## A crystal of required volume per atom, sought among crystals of space group P-42m

This entry seeks a crystal with a volume per atom of 20.197 Å³, within 0.600 Å³, among 10 crystals of space group P-42m. Each candidate is calculated in turn with SevenNet-l3i5, using SevenNet 0.13.0.

The candidates and their known mean atomic masses are listed here.

```
candidate   mean atomic mass (u)
HfNb3O8                    48.77
Zr2HfTiO8                  44.73
ZrHf2TiS8                  62.71
TaCuAg2Te4                121.33
Zr2HfGeS8                  57.50
ZrHf2TiO8                  52.01
AlGaIn2As4                 78.25
Zr2HfGeSe8                 88.78
ScAl2GaN4                  28.08
Al2GaInN4                  36.82
```

Among crystals of space group P-42m, a higher mean atomic mass has mostly gone with a larger volume per atom in earlier results, and the choice is guided by this. The first calculation, for TaCuAg2Te4, yields 32.506 Å³. With the result above the target, AlGaIn2As4 follows, having a mean atomic mass of 78.25 u, which is lower. Its result is 26.621 Å³. A linear estimate from the last two results places the target near a mean atomic mass of 31.22 u. The closest remaining candidate is ScAl2GaN4, at 28.08 u, which yields 11.889 Å³. A straight line through the last two results puts the target at a mean atomic mass of about 56.37 u. Of the candidates left, Zr2HfGeS8 comes nearest (57.50 u), and it gives 20.532 Å³. As the value meets the target of 20.197 Å³ within the tolerance, the search ends with this crystal.